### A search for formation energy among crystals of space group I4mm

This search uses PBE in CP2K to calculate the formation energy of 10 crystals of space group I4mm, one at a time, until one comes to -1.63 eV/atom within 0.08 eV/atom. Earlier calculations already give the mean nearest-neighbour distance of each candidate:

| candidate | mean nearest-neighbour distance (Å) |
|---|---|
| In2Ni3Au | 2.56 |
| ZrMoSe5 | 2.43 |
| ZrMoO5 | 1.88 |
| ZrMoS5 | 2.30 |
| LuCo2SiGe | 2.41 |
| CoNiRuSi6 | 2.35 |
| BaCaHf2O6 | 2.17 |
| LaInPdO4 | 2.18 |
| Ni3IrSi2Ge2 | 2.44 |
| YAlInN3 | 2.10 |

Earlier results for crystals of space group I4mm show that those with a larger mean nearest-neighbour distance mostly have a higher formation energy, which helps guide the choice.

First up is LuCo2SiGe, which gives -0.64 eV/atom. Above target. Next is LaInPdO4, chosen for its smaller mean nearest-neighbour distance (2.18 Å), and it gives -1.64 eV/atom. This crystal fits the target, and the search ends here.